Calculations with PBEsol, run in GPAW, are used to find the thickness of a film with (110) faces at which NaNO2 (Imm2) has a band gap of 2.383 eV to within 0.010 eV. Runs can be performed only at 5.9, 8.9, 11.9 and 14.8 Å.

Starting at 8.9 Å gives 2.473 eV.

This lies above the target, and one point gives no direction. A second run at 11.9 Å returns 2.416 eV.

The last step helped but did not reach the target. The next run, at 14.8 Å, gives 2.388 eV.

That is close enough to 2.383 eV, and the search finishes here.